This entry documents a search for the biaxial strain in the (100) plane at which BaCl2 (Pnma) attains a volume per atom of 27.798 Å³ (tolerance 0.030 Å³), using PBEsol in VASP 6.6.1. Results exist for the settings -2.25, -1.5, -0.75 and 0 % only. Intermediate settings were not computed.

The search begins at 0 %, where the result is 28.212 Å³. As stretching a crystal usually gives it more volume, and the value obtained so far was too high, the search continued with -1.5 %. The result was 27.785 Å³. This is within the tolerance, and the search ends here.